Finding a crystal with a set formation energy among crystals that contain lutetium

This search covers 8 crystals that contain lutetium. The target is a formation energy of -1.8847 eV/atom, with a tolerance of 0.1000 eV/atom, and I calculate the candidates singly with PBE in VASP. Before choosing, I collected the mean nearest-neighbour distance of each candidate from earlier calculations, as shown in the following table.

| candidate | structure | mean nearest-neighbour distance (Å) |
|---|---|---|
| LuN | rock salt | 2.376 |
| LaLuAl2O6 | R3 | 1.987 |
| LuSc2TiO6 | R32 | 2.013 |
| LuAlSnC2 | P-4m2 | 2.352 |
| LuTaO4 | I-4m2 | 2.019 |
| La4Lu2ScAlO12 | Cm | 2.133 |
| LuNi5 | P6/mmm | 2.483 |
| La2LuY3O9 | Cm | 2.286 |

Earlier results for crystals that contain lutetium show that those with a larger mean nearest-neighbour distance mostly have a higher formation energy, and I used this to guide my choice. I started with LuNi5. Its formation energy comes out as -0.3209 eV/atom. Above target, so the next candidate is La2LuY3O9, with a smaller mean nearest-neighbour distance of 2.286 Å. It gives -3.4791 eV/atom. Drawing a straight line through the two latest results suggests a mean nearest-neighbour distance of roughly 2.385 Å. The closest remaining crystal is LuN, at 2.376 Å, which yields -1.8857 eV/atom. This crystal meets the target of -1.8847 eV/atom, and I stopped the search here.